### Finding the strain along [110] under uniaxial stress that sets the transverse strain of NaGe5 (P-42_1m)

We look for the strain along [110] under uniaxial stress that brings the transverse strain of NaGe5 (P-42_1m) to -0.146 %. A deviation of 0.030 % is allowed. The method is PBEsol, in GPAW 26.7.0. The choice of setting is limited to -2, -1, +1 and +2 %.

The first run is at -1 %. It gives 0.162 %. The result is too high. Recall that a crystal that is stretched in one direction usually shrinks across it. We therefore try +1 % and get -0.155 %. The result is close enough to -0.146 %. The search ends after two runs.